**Which of the films with (111) faces has the work function we are after?**

Among 11 films with (111) faces, we calculate the work function of one candidate at a time with PBE in SIESTA 5.4.2, looking for one within 0.080 eV of 4.395 eV. The mean nearest-neighbour distance of every candidate is known from previous calculations. Here they are:

```
candidate	crystal structure	film	mean nearest-neighbour distance (Å)
Ir(111)	fcc	4.5 Å	2.67
Y2In3Tl3(111)	–	11 Å, Tl at the surface	3.23
YIn3(111)	–	11 Å, In at the surface	3.22
Cu3Ag2(111)	–	10 Å, Ag at the surface	2.52
Sr6CaLa(111)	–	14 Å, La at the surface	3.88
Ag(111)	fcc	9.6 Å	2.92
Au3Pt2(111)	–	12 Å, Pt at the surface	2.88
Y2In3Pb3(111)	–	11 Å, Pb at the surface	3.23
NiSi2(111)	fluorite	9.4 Å	2.34
Y2In3Pd3(111)	–	11 Å, Pd at the surface	2.88
AlCu3(111)	–	8 Å, Al at the surface	2.59
```

Earlier results for films with (111) faces offer a useful guide: those with a larger mean nearest-neighbour distance mostly have a smaller work function.

We start with Au3Pt2(111), which comes out at 5.971 eV. That is too high, so the next pick has a larger mean nearest-neighbour distance: Y2In3Tl3(111), at 3.23 Å. It gives 3.545 eV. A linear estimate from the last two results points to a mean nearest-neighbour distance near 3.11 Å. Of those still untested, YIn3(111) is closest at 3.22 Å, and it comes out at 3.677 eV. That is too low, so the next pick has a smaller mean nearest-neighbour distance: Ag(111), at 2.92 Å. It gives 4.349 eV. That settles it: this crystal is the one we were after.